We look for the strain along [001] under uniaxial stress at which HfTiO4 (I4_1md) has a density of 6.976 g/cm³. A deviation of up to 0.004 g/cm³ is accepted. The calculations use HSE06 in the unnamed code. The available settings are limited to 0, +1.2, +2.4 and +3.6 %.

A first calculation at 0 % yields 7.030 g/cm³. The current value is too high. From physics, stretching a crystal usually lowers its density. The search therefore moves to +2.4 %. This run gives 6.974 g/cm³.

The result falls inside the tolerance. The search is complete. Exactly 6.976 g/cm³ would lie at about +2.31 %. This follows from interpolating between the runs.